Goal: find the biaxial strain in the (100) plane that brings the volume per atom of HfTi3O8 (P2/m) to 10.976 Å³, give or take 0.006 Å³. Method: SevenNet-0+D3(BJ), code: SevenNet. Runs are possible only at -1.5, -1, -0.5 and 0 %.

Starting point: -1 %, which gives 10.936 Å³. The current result is too low. It helps to recall that stretching a crystal usually gives it more volume. Following that, we moved to 0 %, with a result of 11.009 Å³. Drawing a straight line through the last two points puts the target near -0.45 %. So we go to -0.5 %, which gives 10.974 Å³. This is close enough to the target of 10.976 Å³, and the search stops after three runs.